## Target lattice parameter c for Al5As4P (Imm2): a search over share of As replaced by Sb

The aim is to find the share of As replaced by Sb at which Al5As4P (Imm2) has a lattice parameter c of 5.982 Å, to within 0.020 Å. I use PBEsol in GPAW. The settings I can compute are limited to 0, 25, 50, 75 and 100 %.

The first run, at 25 %, gives 5.717 Å. Too low so far. I probe 50 % to see which way the value moves, and obtain 5.818 Å. A linear estimate from the two latest runs gives about 91 %. The closest setting I can use is 100 %. It gives 5.992 Å. It matches the target of 5.982 Å within the tolerance. Search complete.

Below are the runs described above, listed from first to last.

```
share replaced (%)  c (Å)
25                  5.717
50                  5.818
100                 5.992
```